A screen of crystals that contain lanthanum for a desired density

Among 15 crystals that contain lanthanum, the search is for a crystal with a density of 4.6 g/cm³, within 0.2 g/cm³, and the candidates are taken one by one and calculated with r2SCAN using VASP. Each candidate's mean atomic mass is available beforehand and is given in the following table.

```
candidate,structure,mean atomic mass (u)
LaZn2Re2,I4/mmm,128.42
LaSb,rock salt,130.34
LaGa3N4,P3m1,50.51
LaC2,I4/mmm,54.31
LaB3N4,Pm,28.42
LaTl,CsCl type,171.64
LaH3O3,P6_3/m,27.13
LaPb3,Cu3Au type,190.13
La2O3,P-3m1,65.16
LaB6,Pm-3m,29.11
LaScO3,Pnma,46.37
La3Te4,I-43d,132.45
LaYN2,P3m1,63.96
La2H3,P-3m1,56.17
LaPd3P,I-43m,97.83
```

Previous results for crystals that contain lanthanum suggest a common trend: where the mean atomic mass is higher, the density is mostly higher as well, and the search draws on this.

The search opens with LaScO3, for which the density comes to 5.8 g/cm³.

The result lies above the target, so the next candidate should have a lower mean atomic mass. This is LaH3O3, whose mean atomic mass is 27.13 u, and it yields 4.4 g/cm³.

This is accordingly the crystal that the search set out to find.